We screen 11 crystals of space group R32 for a density of 16.9 g/cm³, with a tolerance of 0.1 g/cm³. Each calculation uses vdW-DF-cx in SIESTA and treats a single candidate.

Each candidate is listed with its known mean atomic mass.

```
candidate	mean atomic mass (u)
LaYAl2O6	37.78
Sc2H3Br3	41.58
YAlO3	32.78
Si5Sn	43.19
LuYO3	62.37
LaYAl2Se6	75.56
YInO3	50.34
YScO3	36.37
Au5Sn	183.93
LaYAl2S6	47.41
In5Sn	115.47
```

The choice of candidates follows a trend in earlier results for crystals of space group R32. There, a higher mean atomic mass mostly comes with a higher density.

Our first candidate, YAlO3, yields 4.7 g/cm³. Since the value is below the target, we try Au5Sn, with a higher mean atomic mass of 183.93 u. This gives 16.9 g/cm³. The search is complete after two runs, as this crystal meets the target within the tolerance.